The question considered here is which of 13 crystals of space group P6_3mc has a band gap of 1.1 eV, within 0.1 eV. The band gap is calculated for one candidate at a time with PBE in Quantum ESPRESSO 7.5.

Earlier calculations provide the mean nearest-neighbour distance for every candidate. These values are given in the following table.

```
candidate  mean nearest-neighbour distance (Å)
ZrC                                       2.19
Ti2MoSiC2                                 2.21
Mg2SiO4                                   1.72
TaSiC2                                    1.97
TiSi2C3                                   1.92
AsH4F                                     1.35
Ba3BPO7                                   1.79
CdZnS2                                    2.41
CdHBrO                                    1.79
SrIn2SbP                                  2.86
Ti2AlMoC2                                 2.22
ZnHgS2                                    2.42
Si2GeC                                    2.05
```

Within crystals of space group P6_3mc, earlier calculations show that a smaller band gap mostly accompanies a larger mean nearest-neighbour distance. Candidates are chosen with this in mind.

1. The search begins with SrIn2SbP. Its band gap is calculated to be 0.2 eV.
2. The value lies below the target. The search therefore turns to ZnHgS2, whose mean nearest-neighbour distance of 2.42 Å is smaller, and obtains 0.4 eV.
3. This is too low, so a crystal with a smaller mean nearest-neighbour distance is taken next: Ti2AlMoC2, whose mean nearest-neighbour distance is 2.22 Å. It gives 0.0 eV.
4. For Ti2AlMoC2, the value departs from the target rather than approaching it, which shows that the mean nearest-neighbour distance is not all that matters. The search goes on. Since the value is too low, TaSiC2 is calculated next, its mean nearest-neighbour distance (1.97 Å) being smaller. The result is 0.0 eV.
5. Being too low, this result points to a crystal with a smaller mean nearest-neighbour distance. The choice falls on Mg2SiO4 (1.72 Å), which yields 2.8 eV.
6. Drawing a straight line through the last two points, one expects the target at a mean nearest-neighbour distance of roughly 1.87 Å. TiSi2C3, with 1.92 Å, lies nearest to this and yields 1.1 eV.

This crystal therefore meets the requirement, and the search ends.